**The mean nearest-neighbour distance of crystals of space group F-43m and the search for a set value**

The task: find, among 10 crystals of space group F-43m, one with a mean nearest-neighbour distance of 1.953 Å, to within 0.040 Å. Each candidate is calculated separately with PET-MAD-S 1.6 in UPET.

The mean atomic mass is already known for each candidate. The table lists it.

| candidate | mean atomic mass (u) |
|---|---|
| InBH4S | 23.10 |
| AlCu2Au | 87.76 |
| KLaTiNbO6 | 41.48 |
| LuYAuOs | 162.77 |
| K2ScBO4 | 24.74 |
| SrHfMoO6 | 50.89 |
| CsKSnCl6 | 55.94 |
| LuYAgOs | 140.49 |
| LuYCuOs | 129.41 |
| Li2CuGe | 37.51 |

In crystals of space group F-43m, mean atomic mass and mean nearest-neighbour distance mostly rise together: a higher mean atomic mass goes with a larger mean nearest-neighbour distance. Earlier results show this, and we use it here.

We calculate LuYAgOs first. It gives 2.995 Å.

Too high. We move to a lower mean atomic mass and pick K2ScBO4, whose mean atomic mass is 24.74 u. This gives 1.975 Å.

That matches the target. The search stops here.